**A crystal with a chosen minimum direct gap among crystals of two elements**

The question was which of 11 crystals of two elements comes to a minimum direct gap of 5.0 eV, within 0.2 eV. I calculated the minimum direct gap one candidate at a time with HSE06 in VASP 6.6.1. For the structures, I took the ones previously relaxed with LDA.

Below is a table of the candidates with their mean atomic mass, known in advance.

| candidate | structure | mean atomic mass (u) |
|---|---|---|
| GeO2 | P3_121 | 34.9 |
| AlSb | zinc blende | 74.4 |
| Rb2Te | P6_3/mmc | 99.5 |
| SiO2 | P4_12_12 | 20.0 |
| Cs2Te | antifluorite | 131.1 |
| TiO2 | Fd-3m | 26.6 |
| ZnO | zinc blende | 40.7 |
| Si3Ge | C2/m | 39.2 |
| AlAs | wurtzite | 51.0 |
| PbS | rock salt | 119.6 |
| SiO2 | rutile | 20.0 |

The choice was guided by earlier results for crystals of two elements, where those with a higher mean atomic mass mostly have a smaller minimum direct gap.

For ZnO, the first one I calculated, the result was 2.5 eV. That is too low, so next I took a crystal with a lower mean atomic mass: SiO2 (P4_12_12), whose mean atomic mass is 20.0 u. It gave 7.6 eV. A linear estimate from the last two results gives a mean atomic mass of roughly 30.6 u, so I took TiO2, the nearest of those left at 26.6 u, and got 5.0 eV. That makes this crystal the one being looked for, and the search stops here.